### Searching crystals of four elements for a wanted effective electron mass

Here we ask which of 10 crystals of four elements comes within 0.030 mₑ of an effective electron mass of 0.724 mₑ. Calculations with PBEsol in VASP are run for one candidate after another. Here are the values of band gap for the candidates, known from earlier calculations.

| candidate | band gap (eV) |
|---|---|
| LaYGa2O6 (I-42m) | 3.6 |
| Nb4Fe4SbAs3 (P-43m) | 0.5 |
| ZrHfC2O8 (I-4m2) | 4.3 |
| CsKPtC2 (P2/c) | 1.1 |
| YGaBN3 (P3m1) | 1.6 |
| Zn2Cd2Se3S (Fmm2) | 0.8 |
| Ba2SrTeO6 (R-3) | 3.4 |
| Ga4InAs4P (I-4) | 0.5 |
| ZrTiGe2O6 (P4/mmm) | 1.1 |
| Al2CuAgS4 (I-42m) | 1.3 |

Earlier results show that, for crystals of four elements, the effective electron mass is mostly larger where the band gap is larger. This is the rule we use to pick candidates.

1. We begin with Al2CuAgS4, which gives 0.211 mₑ.
2. We are too low, which points to a crystal with a larger band gap. With 3.4 eV, Ba2SrTeO6 fits, and it gives 0.469 mₑ.
3. The result is below the target. We therefore move to a larger band gap and try ZrHfC2O8 (4.3 eV), which gives 1.642 mₑ.
4. From a straight line through the previous two results, the target should sit at a band gap near 3.6 eV. The best match left is LaYGa2O6, whose band gap is 3.6 eV, and it gives 0.774 mₑ.

Here the search stops. If we follow the rule that guided it and take the results so far into account, the wanted crystal should have a band gap no lower than 3.4 eV and no higher than 3.6 eV. No untried candidate lies in that interval. Our closest result was for LaYGa2O6, which gave 0.774 mₑ.